## Tuning the in-plane stress of CdS (P3m1) by biaxial strain in the (0001) plane

The aim is to find the biaxial strain in the (0001) plane at which CdS (P3m1) has an in-plane stress of 3.757 GPa, to within 0.400 GPa. Calculations were carried out with Stillinger-Weber in LAMMPS 22 Jul 2025. Runs can be carried out at -3, -1.5, +1.5 and +3 % and at no other settings.

The value obtained at -1.5 %, the starting point, is -2.179 GPa. So far the value is too low. It is known that more stretching needs more tensile stress. The search therefore continues with +3 %, and the result is 3.785 GPa. This agrees with the target of 3.757 GPa within the tolerance, and the search ends after two runs.